Searching films with (11-20) faces for a target ionisation energy

This search covers 9 films with (11-20) faces. The goal is an ionisation energy of 4.56 eV within 0.04 eV, and candidates are calculated one after another using PBEsol in Quantum ESPRESSO.

The table below lists the band gap of each candidate, taken from earlier calculations.

```
candidate,crystal structure,film,band gap (eV)
MgCdTe2(11-20),P3m1,9.1 Å,2.049
InBSbN(11-20),P3m1,3.6 Å,0.696
Al2AsP(11-20),R3m,17.7 Å,0.897
In5Sb3As2(11-20),R3m,9.0 Å,0.762
Ga4InP5(11-20),R3m,5.9 Å,0.385
MgZnTe2(11-20),R3m,8.8 Å,2.092
ZrCu2WO6(11-20),R-3,5.2 Å,1.686
SrMg4PbC2O2(11-20),–,"8 Å, Pb at the surface",0.524
Tl3AsSe3(11-20),R3m,9.7 Å,1.040
```

In earlier results for films with (11-20) faces, candidates with a larger band gap mostly showed a higher ionisation energy. That trend guides the selection here. Run 1: In5Sb3As2(11-20), giving 4.71 eV. To bring the value down toward the target, we try a smaller band gap. SrMg4PbC2O2(11-20), at 0.524 eV, gives 3.92 eV. According to a straight line through the two most recent results, the target corresponds to a band gap of about 0.717 eV. The candidate closest to this value is InBSbN(11-20), with 0.696 eV, and it produces 4.55 eV. Target met: InBSbN(11-20) gives 4.55 eV.